The question is at which pressure the effective hole mass of Ga2InBN4 (P3m1) reaches 0.549 mₑ, within 0.007 mₑ. I answered it with rev-vdW-DF2 calculations in VASP. I took structures that had already been relaxed with r2SCAN. The settings available to me are 0, 4, 8 and 12 GPa, and nothing in between.

The first run, at 0 GPa, gives 0.463 mₑ.
My first run sat at the very end of the available settings. Its value came out too low. So the search can only move in one direction. I ran 4 GPa next. The result is 0.502 mₑ.
A straight line through the last two runs reaches the target at about 8.8 GPa. The nearest available setting is 8 GPa, which gives 0.536 mₑ.
The last step helped, but not enough. 12 GPa, further along, gives 0.572 mₑ.
No setting meets the tolerance. 8 GPa and 12 GPa are neighbours, and the target of 0.549 mₑ falls between their results. Both miss it by too much. The nearest is 8 GPa at 0.536 mₑ. Interpolating linearly, the target would be reached near 9.4 GPa.